What strain along [001] under uniaxial stress brings the volume per atom of ScN (rock salt) to 11.41 Å³? We accept anything within 0.01 Å³ and find it with optB88-vdW calculations in CP2K 2026.2. Keep in mind that runs are possible only at 0, +0.5, +1 and +1.5 %, and at no other setting.

A first run at +1 % gives 11.48 Å³. Here the physics tells us where to go: stretching a crystal usually gives it more volume. Our value is too high, so we step to +0.5 % and get 11.45 Å³. The linear estimate from the last two runs is about −0.17 %. We take 0 %, the nearest setting we have, which gives 11.42 Å³. That is within the tolerance of the target, so the search ends here.